There are 8 crystals of space group C2 to choose from. We want a band gap of 6.7 eV, with a tolerance of 0.1 eV. VASP computes one candidate at a time with PBE0. Before these calculations, the structures had been relaxed with PBE.

For every candidate, the mean atomic mass is already known. It is listed below.

```json
[
  {"candidate": "TiSi2O6", "mean atomic mass (u)": 22.23},
  {"candidate": "ZnCdP2O7", "mean atomic mass (u)": 31.98},
  {"candidate": "CdSi2SnO7", "mean atomic mass (u)": 36.30},
  {"candidate": "Y2Sc2AlInN6", "mean atomic mass (u)": 41.13},
  {"candidate": "Na2AlInSi4O12", "mean atomic mass (u)": 24.61},
  {"candidate": "CdSi2GeO7", "mean atomic mass (u)": 32.11},
  {"candidate": "TiCdSi2O7", "mean atomic mass (u)": 29.86},
  {"candidate": "CdSi2PbO7", "mean atomic mass (u)": 44.34}
]
```

Earlier results for crystals of space group C2 show a pattern. Those with a higher mean atomic mass mostly have a smaller band gap. This guides the choice.

First candidate: TiCdSi2O7, with a band gap of 5.2 eV.

The result lies below the target. So we move to a lower mean atomic mass. TiSi2O6, with 22.23 u, gives 6.7 eV.

This crystal meets the target of 6.7 eV. The search stops here.